Here we ask which of 10 crystals that contain zinc comes within 0.09 eV/atom of a formation energy of -0.36 eV/atom. Calculations with MACE-MPA-0+D3(BJ) in MACE 0.3.16 are run for one candidate after another. The following table gives the known mean atomic mass for every candidate.

| candidate | structure | mean atomic mass (u) |
|---|---|---|
| MgZnSn2O6 | R3 | 42 |
| Sc2ZnSnO6 | P-6m2 | 37 |
| Zn2CdSe3 | P3m1 | 80 |
| ZnHg2SeS2 | P3m1 | 102 |
| Y2ZrZnO6 | P2_1/c | 43 |
| Zn5PbS6 | P3m1 | 61 |
| Zn4Si3GeAs8 | P-4 | 64 |
| Zn2AsI | P3m1 | 83 |
| ZnCdSe2 | P6_3mc | 84 |
| ZnCdO2 | P3m1 | 52 |

Earlier results show that, for crystals that contain zinc, the formation energy is mostly higher where the mean atomic mass is higher. This is the rule we use to pick candidates. Our first calculation is for MgZnSn2O6, with a result of -2.05 eV/atom. We are too low, which points to a crystal with a higher mean atomic mass. With 80 u, Zn2CdSe3 fits, and it gives -0.63 eV/atom. From a straight line through the previous two results, the target should sit at a mean atomic mass near 87 u. The best match left is ZnCdSe2, whose mean atomic mass is 84 u, and it gives -0.61 eV/atom. That is too low, so next we take a crystal with a higher mean atomic mass: ZnHg2SeS2, whose mean atomic mass is 102 u. It gives -0.35 eV/atom. This is the crystal that meets the target, found after four runs.